**Finding the pressure that gives ZnHgS2 (P3m1) a chosen density**

For ZnHgS2 (P3m1), we search for the pressure that gives a density of 6.673 g/cm³ within 0.030 g/cm³. The calculations use LDA in VASP. The available settings are 0, 2, 4, 6 and 8 GPa, and no others.

At 0 GPa, the first run yields 6.349 g/cm³.

The value so far is too low. Since pressure raises the density, the next run moves to 2 GPa, which gives 6.517 g/cm³.

Drawing a straight line through the last two results, we expect the target at about 3.9 GPa. The nearest setting, 4 GPa, yields 6.674 g/cm³.

The result meets the target within the tolerance, and the search stops after three runs.

The following table gathers all runs from this section in the order of their execution.

| pressure (GPa) | density (g/cm³) |
|---|---|
| 0 | 6.349 |
| 2 | 6.517 |
| 4 | 6.674 |